### Minimum direct gap of BaNaHfBiO6 (F-43m) as a function of strain along [110] under uniaxial stress

Runs with r2SCAN in GPAW 26.7.0 are used to find the strain along [110] under uniaxial stress at which BaNaHfBiO6 (F-43m) reaches a minimum direct gap of 2.176 eV. A deviation of up to 0.004 eV is accepted. Runs are possible only at -2.25, -1.5, -0.75 and 0 %.

The search begins with a run at 0 %, which gives 2.118 eV. The first run at an extreme setting gave a value that was too low. This leaves settings on one side only. We therefore try -0.75 %. The result is 2.151 eV.

Drawing a straight line through the last two results gives about -1.32 %. The nearest setting we can use is -1.5 %. There the value is 2.176 eV. The tolerance is met, so the search ends. It took three runs in total.